The task is to find, among 11 crystals that contain iridium, one whose density is 18.2 g/cm³ to within 0.4 g/cm³. Each candidate is calculated in turn with PBEsol in GPAW 26.7.0.

The table below lists the candidates with their mean atomic mass, which is already known.

```
candidate           mean atomic mass (u)
LiIr3 (Imm2)                         146
NiIrSi4 (R-3m)                        61
GaIr3 (Cu3Au type)                   162
TaCoIrRu (Pmmm)                      133
LaIr3SiGe (P6/mmm)                   136
Co2NiIrGe4 (Pm)                       82
Al5Ni2CuPtIr (Cm)                     70
CoNiIrSi6 (P3m1)                      53
KLaIrO4 (I4mm)                        62
NbIr2RuO8 (Cmm2)                      59
MnInNiIr (F-43m)                     105
```

We can be guided by a trend seen before in crystals that contain iridium: those with a higher mean atomic mass mostly have a higher density. A calculation for GaIr3 comes first and yields 19.0 g/cm³. The result is above the target. The next candidate should have a lower mean atomic mass, so we take LiIr3 (146 u) and obtain 18.0 g/cm³. Since this crystal meets the target, the search is finished after two runs.